**Solution: tuning the Debye temperature of Hf3AlN (Cmcm) through the share of Hf replaced by Zr**

I want the share of Hf replaced by Zr at which Hf3AlN (Cmcm) has a Debye temperature of 456.3 K, to within 6.0 K. To find it, I run r2SCAN calculations in the unnamed code. Only the following settings can be computed: 0, 33.3, 66.7, 83.3 and 100 %.

The first run, at 0 %, gives 395.1 K. Starting from the extreme setting gave a value that is too low, so I move inward to 33.3 %. The result is 422.0 K.

A straight line through the last two runs reaches the target at about 76 %. The nearest available setting is 83.3 %, which gives 482.4 K. I draw a straight line through the last two results. It meets the target near 62 %, so I run at 66.7 %, the closest setting, and get 456.2 K. This is within the tolerance, so the search ends here after four runs.